Among 12 crystals of space group P2_1, one with a volume per atom of 34.74 Å³ within 0.70 Å³ is sought. Candidates are calculated one after another using PBE in VASP. The following table gives the known mean atomic mass of every candidate.

| candidate | mean atomic mass (u) |
|---|---|
| NaLaMnMoO6 | 40.88 |
| MgZn3Se3S | 61.18 |
| Zn3Se2S | 64.36 |
| Na3SF | 24.01 |
| Zn2BeTe3 | 87.10 |
| In2SiS | 72.45 |
| KTaSe3 | 91.39 |
| Mg3CdSe4 | 62.65 |
| Mg2ZnS3 | 35.03 |
| CdSe | 95.69 |
| MgMnSi2N4 | 23.93 |
| AlGa2P3 | 43.23 |

In earlier work on crystals of space group P2_1, crystals with a higher mean atomic mass were mostly found to have a larger volume per atom. The search uses this tendency to select candidates. The search begins with Zn2BeTe3, whose volume per atom comes out as 27.06 Å³. The value lies below the target. The search therefore moves to CdSe, with a higher mean atomic mass of 95.69 u, and obtains 34.44 Å³. With its result inside the tolerance, this crystal is the one sought, and no further candidates are examined.